The target is a band gap of 2.435 eV, with a tolerance of 0.200 eV, among 10 crystals of space group Cmcm. Each candidate is calculated separately with PBE0@PBE in GPAW. These runs start from structures that had already been relaxed with r2SCAN.

The table below gives the known mean atomic mass of each candidate.

| candidate | mean atomic mass (u) |
|---|---|
| MgHf2O5 | 57.7 |
| MgSO4 | 20.1 |
| AgCl | 71.7 |
| ZrAl2O5 | 28.1 |
| Hf2ZnO5 | 62.8 |
| La3NbO7 | 56.5 |
| Sr3Sn2O7 | 51.0 |
| CsNaCl2 | 56.7 |
| CsYHgSe3 | 109.9 |
| InI | 120.9 |

In earlier results for crystals of space group Cmcm, the mean atomic mass and the band gap mostly move in opposite directions. A higher mean atomic mass therefore points to a smaller band gap, and that guides the choice. I started with MgHf2O5 and got a band gap of 7.301 eV. To bring the value down, the next candidate has a higher mean atomic mass: InI (120.9 u). The result is 2.312 eV. That result is within the tolerance of the target, so this is the crystal the search was after.